Calculations with WC in Quantum ESPRESSO 7.5, done for one candidate at a time, are used to find which of 9 crystals of space group R-3c has a band gap of 2.86 eV, within 0.10 eV. For each candidate, earlier calculations provide the volume per atom:

```
candidate	volume per atom (Å³)
Al2O3	8.62
Al2S3	17.14
Al2Se3	20.42
NiBiO3	10.91
ScAlO3	9.46
ScBO3	9.95
LaAlO3	10.87
InBO3	10.46
LiBiO3	12.09
```

Since earlier results for crystals of space group R-3c show a smaller band gap mostly where the volume per atom is larger, the candidates are chosen with this in mind. The first candidate is Al2Se3, with a band gap of 1.16 eV. This is too low, so a crystal with a smaller volume per atom comes next: LiBiO3, whose volume per atom is 12.09 Å³. It gives 0.63 eV. Contrary to the rule of thumb, the result for LiBiO3 is further from the target. The volume per atom alone does not settle the matter, and the search proceeds. With the value below the target, Al2O3 is tried next for its smaller volume per atom of 8.62 Å³. The result is 5.89 eV. According to a straight line through the last two results, the target corresponds to a volume per atom near 10.62 Å³. InBO3, whose volume per atom of 10.46 Å³ is closest among those left, yields 2.85 eV. With this crystal found, the search is complete after four runs.